Finding the biaxial strain in the (010) plane that gives LuGa3O6 (Cm) a chosen mean nearest-neighbour distance

The aim is a mean nearest-neighbour distance of 1.900 Å for LuGa3O6 (Cm), within 0.001 Å, and the setting to vary is the biaxial strain in the (010) plane. Each run is a SevenNet-0 calculation in SevenNet. Keep in mind that the only settings I am able to compute are -1.2, 0, +1.2 and +2.4 %.

My first calculation is at 0 %. It gives 1.907 Å. The current result is too high. I use the fact that stretching a crystal usually moves its atoms apart, so -1.2 % is the natural next step. It gives 1.899 Å. The result lies within the tolerance of the target, so I am done after two runs. For exactly 1.900 Å, interpolation between the runs gives about -1.05 %.